For Si2Ge (P3m1), the question is which strain along [0001] under uniaxial stress gives a minimum direct gap of 1.206 eV, to within 0.006 eV. It is answered with PBEsol calculations in VASP 6.6.1. No settings other than -1, 0, +1 and +2 % are available for calculation.

The first run, at 0 %, gives 1.166 eV.

This is too low, and one run does not show which way to move, so a second run is made at +2 %. It gives 1.225 eV.

The straight line through the two most recent runs meets the target at about +1.4 %. At +1 %, the nearest setting, the result is 1.210 eV.

That meets the target of 1.206 eV within the tolerance, and the search stops after three runs.